Among 12 crystals that contain tin, one is sought whose band gap is 3.674 eV within 0.100 eV. Calculations with HSE06 in VASP are run on one candidate after another. The crystal structures were relaxed beforehand with r2SCAN. For guidance, here is the known mean atomic mass of each candidate.

| candidate | structure | mean atomic mass (u) |
|---|---|---|
| KScSn2O6 | Amm2 | 42 |
| Si3Ge2Sn | Cm | 58 |
| TiSnO3 | Amm2 | 43 |
| Ca2SnO4 | Imma | 38 |
| SnPb2Te2Se | Imm2 | 145 |
| Ge7Sn3Pb2 | Cm | 107 |
| SnPb5Se6 | C2/m | 136 |
| Hf3SnO8 | P-4m2 | 65 |
| Tl2SnI6 | Fm-3m | 143 |
| SrAlSnH | P3m1 | 59 |
| SrSn2Sb2 | P-3m1 | 114 |
| AuSn | CsCl type | 158 |

Among crystals that contain tin, a higher mean atomic mass has mostly gone with a smaller band gap in earlier results. That guides the choice here.

For Tl2SnI6, the first candidate, the calculation gives 0.589 eV.

That is too low, so next is a crystal with a lower mean atomic mass. This is KScSn2O6, at 42 u, and it gives 3.012 eV.

That is below the target. A crystal with a lower mean atomic mass should help, so Ca2SnO4 (38 u) is next, giving 3.738 eV.

This is the crystal we were looking for, so the search stops here.